## A step-by-step search among films with (110) faces that contain phosphorus for a target electron affinity

Here is our question. Which of 14 films with (110) faces that contain phosphorus has an electron affinity of 3.71 eV, within 0.06 eV? We calculate the electron affinity for one candidate at a time, using HSE06@PBE in GPAW. All structures had been relaxed in advance. That relaxation used PBE, a different method. For each candidate, the band gap has been calculated before. These values are collected below.

| candidate | crystal structure | film | band gap (eV) |
|---|---|---|---|
| Ba3ZnP2S(110) | P4/mmm | 16.5 Å | 1.04 |
| LiZnP(110) | – | 14 Å, Li at the surface | 1.87 |
| In3SbP2(110) | – | 13 Å, Sb at the surface | 0.90 |
| Al2Ga2PN3(110) | Fmm2 | 7.2 Å | 1.23 |
| Li5Zn7In2P7(110) | – | 14 Å, In at the surface | 1.38 |
| K3GaP2(110) | C2/c | 21.8 Å | 1.76 |
| ZnGeP2(110) | I-42d | 5.8 Å | 0.91 |
| Ga3SbP2(110) | – | 12 Å, Sb at the surface | 0.80 |
| Ga2SbP(110) | – | 9 Å, P at the surface | 0.76 |
| Ga2AsP(110) | Pmc2_1 | 6.9 Å | 2.01 |
| Ga5Sb3P2(110) | – | 11 Å, P at the surface | 0.64 |
| B3AsP2(110) | – | 10 Å, As at the surface | 1.29 |
| In3AsP2(110) | – | 13 Å, As at the surface | 1.45 |
| InP(110) | zinc blende | 16.8 Å | 1.45 |

The band gap is a good guide here. For films with (110) faces that contain phosphorus, earlier results show that a larger band gap mostly means a smaller electron affinity. We choose candidates with this in mind. The first candidate is Li5Zn7In2P7(110). Its electron affinity comes out as 2.86 eV. This result is too low. So we pick a crystal with a smaller band gap. We choose In3SbP2(110), whose band gap is 0.90 eV. It gives 3.69 eV. In3SbP2(110) meets the target. Its value is 3.69 eV. The search took two runs.